Biaxial strain in the (100) plane needed for a chosen volume per atom in Sb2S3 (Pnma)

I look for the biaxial strain in the (100) plane that gives Sb2S3 (Pnma) a volume per atom of 23.78 Å³, within 0.04 Å³. Method: MACE-MPA-0+D3(BJ), run in MACE. The available settings are -1.5, -0.75, 0, +0.75 and +1.5 %, and nothing in between.

I start at 0 %. It gives 23.98 Å³. Current result: too high. Because stretching a crystal usually gives it more volume, the next setting is -0.75 %. It gives 23.77 Å³. This is close enough to 23.78 Å³. The search ends after two runs. If interpolated between runs, 23.78 Å³ falls at about -0.714 %.